# Adjusting the volume per atom of Mg5ZnO6 (C2/m) by biaxial strain in the (001) plane

For Mg5ZnO6 (C2/m), the task is to locate the biaxial strain in the (001) plane that gives a volume per atom of 9.54 Å³, with a tolerance of 0.03 Å³. The runs are done with PBE in VASP 6.6.1. It is worth keeping in mind that the runs are limited to a fixed set of settings, namely -2, -1, 0, +1 and +2 %.

We start at 0 % and obtain 9.68 Å³.

Our current result is too high. We know from physics that stretching a crystal usually gives it more volume. This points to -2 % as the next setting, and the calculation gives 9.39 Å³.

From a straight line through the two latest points, the target should lie near -1.0 %. The closest setting available, -1 %, yields 9.54 Å³.

With 9.54 Å³ at -1 %, the target of 9.54 Å³ is met, and the search ends after three runs.